A survey of crystals of space group R3m that contain nitrogen in search of a wanted minimum direct gap

The task is to pick, from 12 crystals of space group R3m that contain nitrogen, a crystal with a minimum direct gap of 1.743 eV within 0.100 eV. We calculate the minimum direct gap with r2SCAN+rVV10 in VASP 6.6.1, one candidate at a time.

The candidates and their known mean atomic mass are these:

```
candidate  mean atomic mass (u)
AlBN2                     16.45
YScN2                     40.47
ZnSiN2                    30.37
NaCNO                     16.25
MgSiN2                    20.10
ScInN2                    46.95
ScBN2                     20.95
BAsN2                     28.44
ScAlN2                    24.99
ScGaN2                    35.67
MgZnBrN                   45.90
BN                        12.41
```

The choice is guided by a trend seen in earlier results for crystals of space group R3m that contain nitrogen: a higher mean atomic mass mostly comes with a smaller minimum direct gap.

We begin with AlBN2, which gives 4.574 eV. This is too high, so we turn to a crystal with a higher mean atomic mass: YScN2, with 40.47 u. It gives 2.586 eV. Being above the target, this points to a higher mean atomic mass, so we try ScInN2 at 46.95 u. It yields 1.658 eV. That settles the search: this crystal is the one that was looked for.